Finding a target maximum gap near the Fermi level among molybdenum-doped crystals

Here is how I searched the 10 molybdenum-doped crystals for one with a maximum gap near the Fermi level of 4.568 eV, to within 0.200 eV. Each maximum gap near the Fermi level was calculated separately with r2SCAN in VASP.

Each candidate's distance to the site's neighbours was already available from earlier calculations, and the table below lists them.

| candidate | crystal structure | defect | mean distance to neighbours (Å) |
|---|---|---|---|
| K2NbBiO6 | Fm-3m | Mo-doped, cell of 40 atoms | 1.9645 |
| Si | Cmcm | Mo-doped, cell of 36 atoms | 2.4500 |
| VSe | Cmcm | Mo-doped, cell of 32 atoms | 2.6471 |
| ZnS | P6_3mc | Mo-doped, cell of 36 atoms | 2.3549 |
| SrWO4 | I4_1/a | Mo-doped, cell of 24 atoms | 1.7783 |
| ZnSnP2 | I-42d | Mo-doped, cell of 40 atoms | 2.3754 |
| LaTaO4 | P2_1/c | Mo-doped, cell of 24 atoms | 1.9835 |
| KVH3 | cubic perovskite | Mo-doped, cell of 40 atoms | 1.9272 |
| Al2GaInO6 | R3 | Mo-doped, cell of 40 atoms | 2.0974 |
| BaWO4 | I4_1/a | Mo-doped, cell of 24 atoms | 1.7766 |

For molybdenum-doped crystals, earlier results show the distance to the site's neighbours and maximum gap near the Fermi level mostly move in opposite directions: where the distance to the site's neighbours is larger, the maximum gap near the Fermi level is mostly smaller. That guided the choice.

The search began with Mo-doped ZnSnP2, at 0.818 eV. The value fell short, so I went on to Mo-doped BaWO4, whose distance to the site's neighbours of 1.7766 Å is smaller. It came out at 4.616 eV. This is therefore the crystal the search was meant to find, reached after two runs.